To find out at which pressure the mean nearest-neighbour distance of AlAs (zinc blende) equals 2.46 Å within 0.01 Å, a series of PBEsol runs was made in VASP 6.6.1. We only have calculations at 0, 1.5, 3, 4.5 and 6 GPa, so those are the settings to choose from.

The search begins at 1.5 GPa, with a result of 2.44 Å. So far the result is too low. We know that pressure usually brings the atoms closer together, so the search moves to 0 GPa. That run gives 2.46 Å. That counts as a match for the target, and the search ends here after two runs.